Matching a target shear modulus within a set of crystals of three elements

Search among 12 crystals of three elements for a shear modulus of 69.5 GPa, within 4.0 GPa. Method: PBE+D3 in CP2K 2026.2, one candidate per run. Volume per atom from earlier calculations, by candidate:

```
candidate             volume per atom (Å³)
NaLiS (half-Heusler)                19.142
Ga2TeSe (R3m)                       28.184
GaAgTe2 (I-42d)                     30.744
GaIn2Sb3 (P3m1)                     33.913
Al2TeSe (R3m)                       28.369
ZnGeN2 (R3m)                        11.928
B4SbAs3 (P-43m)                     14.869
In2TeSe (R3m)                       33.305
AlGaH6 (Imma)                       11.949
SiSnC2 (P6_3mc)                     13.314
Cd2SeS (P-4m2)                      27.053
Zn2HgSe3 (Immm)                     20.619
```

The choice relies on earlier results for crystals of three elements: where the volume per atom is larger, the shear modulus is mostly lower.

Zn2HgSe3 is calculated first: 28.4 GPa. Below target. ZnGeN2, whose volume per atom is smaller at 11.928 Å³, gives 71.8 GPa. With a target of 69.5 GPa, this crystal meets the criterion, and no further crystals are needed.